Question: at which biaxial strain in the (001) plane does the volume per atom of Ge2BiSb3Te8 (Pm) reach 31.26 Å³, within 0.04 Å³? Calculations with rev-vdW-DF2 in VASP 6.6.1 are used to answer it. Only the following settings can be checked: -2.4, -1.6, -0.8 and 0 %.

At -0.8 %, the starting point, the result is 31.35 Å³. Current result: too high. It is known that stretching a crystal usually gives it more volume. That points to -2.4 %, which gives 30.92 Å³. Since the results at -2.4 % and -0.8 % bracket the target, the next run is at -1.6 %, which lies between them. Result: 31.13 Å³. For the neighbouring settings -1.6 % and -0.8 %, the results sit on either side of 31.26 Å³, but neither lies within tolerance. The search closes here without a match. Nearest is -0.8 % at 31.35 Å³, and linear interpolation suggests about -1.13 %.